### Locating a target electron affinity among films with (001) faces that contain oxygen

A crystal with an electron affinity of 6.28 eV, within 0.10 eV, was searched for among 11 films with (001) faces that contain oxygen. To this end, the electron affinity was computed with SIESTA, using PBE, for one candidate at a time. All calculations were performed on geometries previously relaxed with PBEsol. For each candidate, the band gap obtained in earlier calculations is summarized in the table below.

```
candidate,crystal structure,film,band gap (eV)
Zn3W3S4O8(001),–,"7 Å, S at the surface",1.9
MgTa2O6(001),P4_2/mnm,9.2 Å,2.6
ScTaO4(001),C2/m,19.5 Å,3.4
HfTiO4(001),P2_1,10.2 Å,2.8
SiO2(001),rutile,8.1 Å,2.4
ZrO2(001),P4_2/mnm,8.1 Å,3.0
ZnWO4(001),–,"7 Å, O at the surface",2.2
TiO2(001),I4_1/amd,7.2 Å,1.6
GeO2(001),rutile,4.3 Å,0.5
MgGeO3(001),C2/c,5.1 Å,2.8
WPbO4(001),I4_1/a,8.9 Å,3.0
```

Among films with (001) faces that contain oxygen, a larger band gap has been found in earlier results to go mostly with a smaller electron affinity, and the selection was guided accordingly.

A value of 4.89 eV was obtained for the first candidate, Zn3W3S4O8(001). This result is too low, so a crystal with a smaller band gap was chosen next: TiO2(001), whose band gap is 1.6 eV. It gave 4.45 eV. Contrary to expectation, the value obtained for TiO2(001) lies further from the target, showing that the band gap alone does not govern the outcome. The search was continued. Since the value fell short of the target, GeO2(001), with a smaller band gap of 0.5 eV, was calculated next, yielding 6.23 eV. Since this result lies within the tolerance, the search was concluded with this crystal.